**Target effective hole mass of Ga2B2AsN3 (Pmm2): search over pressure**

At which pressure does the effective hole mass of Ga2B2AsN3 (Pmm2) reach 1.13 mₑ, within 0.01 mₑ? Calculations with r2SCAN+rVV10 in the unnamed plane-wave code answer this. The available settings are limited to 1, 2, 3 and 4 GPa.

Starting at 1 GPa gives 1.26 mₑ. Run one, at the limit of the range, gave too high a value, which leaves the settings on one side. Of these, 2 GPa is next and yields 1.18 mₑ.

The last two runs, joined by a straight line, put the target at about 2.6 GPa. The run at 3 GPa, nearest available, gives 1.13 mₑ. This is within the tolerance. The search is complete after three runs.